For Cd3Au (Cu3Au type) we search for the biaxial strain in the (001) plane that gives a volume per atom of 18.98 Å³ within 0.02 Å³. Each run is a PBEsol calculation in VASP. The setup allows runs at -1.6, -0.8, 0, +0.8 and +1.6 % and at nothing in between.

Starting point: 0 %, which gives 19.18 Å³.

The current result is too high. It helps to recall that stretching a crystal usually gives it more volume. Following that, we moved to -1.6 %, with a result of 18.98 Å³. This is within the tolerance, and the search is complete after two runs.